**Searching over biaxial strain in the (11-20) plane for a target maximum zone-centre phonon frequency without LO shift in InCuO2 (R-3m)**

At which biaxial strain in the (11-20) plane does the maximum zone-centre phonon frequency without LO shift of InCuO2 (R-3m) come to 683 cm⁻¹, within 3 cm⁻¹? I answered this with PBEsol calculations in VASP 6.6.1. The settings are limited to -1.6, -0.8, 0, +0.8 and +1.6 %, so any run has to use one of them.

The search began at +1.6 %, with a result of 628 cm⁻¹. Starting from the extreme setting gave a result below the target, so there was only one direction left to go. I moved to +0.8 %, and the result was 642 cm⁻¹.

A straight line through the last two runs reaches the target at about -1.54 %. The nearest setting available is -1.6 %, and it gave 683 cm⁻¹. Since this lies within the tolerance, no further runs were needed. The search took three runs in total.